Question: which of 8 crystals of space group C222_1 reaches a minimum direct gap of 1.28 eV, within 0.20 eV? Candidates are taken one by one and calculated with r2SCAN in GPAW 26.7.0.

Here are the volumes per atom of all candidates, taken from earlier calculations.

```
candidate  volume per atom (Å³)
SiO2                       14.9
AlPO4                      14.5
K4ZnSb2                    38.9
K4ZnBi2                    40.8
SnO2                       22.6
K4ZnAs2                    33.3
Zn2CdTe3                   30.4
K4ZnP2                     31.2
```

Earlier results for crystals of space group C222_1 show that those with a larger volume per atom mostly have a smaller minimum direct gap. This guides the choice of the next candidate.

First calculated: K4ZnBi2, giving 0.91 eV. Since the value lies below the target, we take K4ZnSb2, whose volume per atom is smaller at 38.9 Å³. Its result is 1.47 eV. The calculation for K4ZnSb2 gives 1.47 eV, which meets the target. This took two runs.